Using PBE in VASP 6.6.1, we calculate the density of TiSO5 (Pnma) at several values of the biaxial strain in the (100) plane until it reaches 2.72 g/cm³, within 0.01 g/cm³. Calculations are available only at -1.6, -0.8, 0, +0.8 and +1.6 %, so the answer has to be chosen from among these settings.

The search opens with a run at +1.6 %, which gives 2.63 g/cm³. We know that stretching a crystal usually lowers its density. With the value so far too low, this tells us to continue with +0.8 %, and that run yields 2.66 g/cm³. The linear estimate from the last two runs is about -0.80 %, so the next run is at the nearest available setting, -0.8 %. It gives 2.72 g/cm³. With this result inside the tolerance, the search is finished.